Searching crystals of space group Imm2 for a target maximum zone-centre phonon frequency without LO shift

This search asks which of 10 crystals of space group Imm2 reaches a maximum zone-centre phonon frequency without LO shift of 277.54 cm⁻¹, within 7.00 cm⁻¹. The maximum zone-centre phonon frequency without LO shift is computed for a single candidate at each step, with PBEsol in VASP.

Earlier calculations give the volume per atom of each candidate, listed below.

```
candidate   volume per atom (Å³)
Cu2SiSeS2                  18.18
AlIn2P2N                   19.56
Al5As4P                    22.40
GaIn4As4P                  26.49
AlIn4Sb5                   33.51
GaIn2Sb2P                  29.32
ZnCd2Hg2S5                 23.86
MgCd2Se3                   27.50
Al2Ga2InP5                 21.22
Al2SeS2                    22.23
```

We let earlier results for crystals of space group Imm2 guide the choice. In those, the ones with a larger volume per atom mostly have a lower maximum zone-centre phonon frequency without LO shift.

The search begins with ZnCd2Hg2S5, which gives 292.45 cm⁻¹. That is too high, so the next candidate should have a larger volume per atom: MgCd2Se3, with 27.50 Å³. It gives 277.37 cm⁻¹. This is close enough, so the search ends with this crystal after two runs.